The question is which of 15 crystals with the half-Heusler structure reaches a band gap of 6.2 eV, within 0.1 eV. Each candidate is calculated in turn, with HSE06 in VASP 6.6.1. The crystal structures were relaxed beforehand with PBEsol, a different method.

The table gives the known mean atomic mass of each candidate.

```
candidate  mean atomic mass (u)
ZrCoBi                   119.71
ZrPtGe                   119.64
GdAuSn                   157.64
CaHF                      20.03
LiCdBi                   109.44
LiAgO                     43.60
LiMgAs                    35.39
LiZnP                     34.43
TiIrSb                   120.62
YPtSb                    135.25
LiZnN                     28.78
TiRhSb                    90.85
TiNiSi                    44.88
ZrCoP                     60.38
HfPdSn                   134.54
```

For crystals with the half-Heusler structure, earlier results link mean atomic mass and band gap. A higher mean atomic mass mostly comes with a smaller band gap. The choice below follows this.

Start with LiZnN. The run gives 1.9 eV. The result is too low. Next is a crystal with a lower mean atomic mass: CaHF, with 20.03 u. It gives 6.2 eV. It matches 6.2 eV within the tolerance. The search ends with this crystal.